Using LDA in GPAW 26.7.0, we calculate the density of states near the Fermi level of 13 films that contain titanium one by one until a value of 0.934 states/eV per atom, within 0.040 states/eV per atom, is found.

Values of mean nearest-neighbour distance for all candidates, known from earlier calculations, are collected in the table below.

\begin{tabular}{lrrr}
\hline
candidate & crystal structure & film & mean nearest-neighbour distance (Å) \\
\hline
Ti2Ag(001) & I4/mmm & 11.8 Å & 2.79 \\
TiO(10-10) & P-62m & 11.4 Å & 1.99 \\
YTi2Ga4(101) & I4/mmm & 12.5 Å & 2.62 \\
TiSi2(001) & Cmcm & 10.6 Å & 2.45 \\
HfTiN2(11-20) & P-6m2 & 7.5 Å & 2.05 \\
ZrTiSi3Ge(100) & C2 & 6.5 Å & 2.53 \\
TiSiGe(010) & Fdd2 & 8.5 Å & 2.53 \\
TiCu(110) & P4/mmm & 7.4 Å & 2.56 \\
ZrTiSi2(010) & P2\_1/m & 3.7 Å & 2.50 \\
TiTaGe2(010) & Amm2 & 6.0 Å & 2.58 \\
TiNbO4(100) & Cmmm & 13.1 Å & 1.89 \\
TiNbGa2(110) & Pmmm & 6.8 Å & 2.71 \\
Ti2Si2GeSn(010) & – & 8 Å, Sn at the surface & 2.54 \\
\hline
\end{tabular}

For films that contain titanium, earlier results indicate that the density of states near the Fermi level is mostly higher where the mean nearest-neighbour distance is larger. This trend guides the search.

The calculation begins with YTi2Ga4(101) and yields 0.821 states/eV per atom. This is below the target, so a crystal with a larger mean nearest-neighbour distance is next: TiNbGa2(110), with 2.71 Å. It gives 0.924 states/eV per atom. This crystal is therefore the one sought, found after two runs.